## Finding a target mean nearest-neighbour distance within crystals of space group Cmmm

Using PET-MAD-S 1.6 in UPET, I calculate the mean nearest-neighbour distance of 9 crystals of space group Cmmm one at a time until one gives 2.6274 Å within 0.0400 Å.

The table gives the known mean atomic mass of each candidate.

```
candidate  mean atomic mass (u)
TaWMo4                   124.77
GeSnO4                    42.56
ZrTiN                     51.03
SrBrCl                    67.66
Zr2Ag                     96.77
TaNb3N4                   64.46
KAl2TlCl8                 48.42
NbBiO4                    60.98
WMoS4                     68.01
```

Among crystals of space group Cmmm, those with a higher mean atomic mass have mostly shown a larger mean nearest-neighbour distance in earlier results. I relied on this when selecting candidates.

The first candidate is ZrTiN, with a mean nearest-neighbour distance of 2.1512 Å. Too low, so next comes Zr2Ag with a higher mean atomic mass of 96.77 u, giving 3.0134 Å. A linear estimate gives a mean atomic mass of about 76.29 u. The nearest remaining candidate is WMoS4 with 68.01 u, and its result is 2.3582 Å. I am ending the search without a match. From the results so far and the rule that guided the search, the crystal I want should have a mean atomic mass between 68.01 u and 96.77 u, but none of the untried candidates falls in that range. The closest result was that of WMoS4, at 2.3582 Å.